**Searching crystals of space group Cm for one with a wanted band gap**

To find, among 11 crystals of space group Cm, the one with a band gap of 0.81 eV, within 0.10 eV, I calculated the candidates one by one using revPBE in SIESTA. Before these calculations, the structures were relaxed with PBEsol. The mean atomic mass, which did not need calculating, is given for each candidate in the table below.

| candidate | mean atomic mass (u) |
|---|---|
| Ge2Sb2Te5 | 114 |
| Hf4Se3S5 | 93 |
| ScAl4InN6 | 29 |
| Y2Sc2AlN5 | 36 |
| Pt2SiGe3 | 106 |
| Y2Sc2GaN5 | 41 |
| AlGa2N3 | 35 |
| Sc2AlN3 | 26 |
| Ta5SbAs3 | 139 |
| AlGaInAs3 | 73 |
| Y2SiGeO7 | 36 |

Earlier results for crystals of space group Cm show that those with a higher mean atomic mass mostly have a smaller band gap, and I used this to guide the choice.

I started with AlGa2N3, whose band gap came out at 2.74 eV.

Since the result was above the target, I moved to Hf4Se3S5, with a higher mean atomic mass of 93 u, and got 0.21 eV.

The last two results, joined by a straight line, point to a mean atomic mass of about 79 u. Among the remaining crystals AlGaInAs3 is closest, with 73 u, and it gave 0.81 eV.

That matches 0.81 eV, so this crystal is the one the search was after.